**A target maximum zone-centre phonon frequency without LO shift among crystals of space group P3m1**

Which of 9 crystals of space group P3m1 has a maximum zone-centre phonon frequency without LO shift of 149 cm⁻¹, within 20 cm⁻¹? We calculate the maximum zone-centre phonon frequency without LO shift for one candidate at a time with PET-MAD-S 1.6 in UPET.

Earlier calculations provide the volume per atom of every candidate. We collect them in the following table.

| candidate | volume per atom (Å³) |
|---|---|
| SiGe7 | 22.56 |
| InBSbAs | 22.97 |
| GaInTeSe | 31.75 |
| Mg2Zn3HgTe6 | 31.33 |
| Zn6TeSe2S3 | 22.06 |
| Zn2BeSeS2 | 18.85 |
| Al3Ga3PN5 | 12.10 |
| Mg2Hg4Te3S3 | 29.46 |
| Zr2TaSiC4 | 14.29 |

Earlier results for crystals of space group P3m1 show that those with a larger volume per atom mostly have a lower maximum zone-centre phonon frequency without LO shift, and we use this to guide the choice.

The first candidate is Al3Ga3PN5, and its maximum zone-centre phonon frequency without LO shift comes out as 773 cm⁻¹. Too high, so we move to a larger volume per atom and try Mg2Zn3HgTe6 (31.33 Å³). Its result is 291 cm⁻¹. The result is above the target, so we pick a crystal with a larger volume per atom. GaInTeSe, at 31.75 Å³, gives 158 cm⁻¹. The value agrees with the target within the tolerance, and the search is complete after three runs.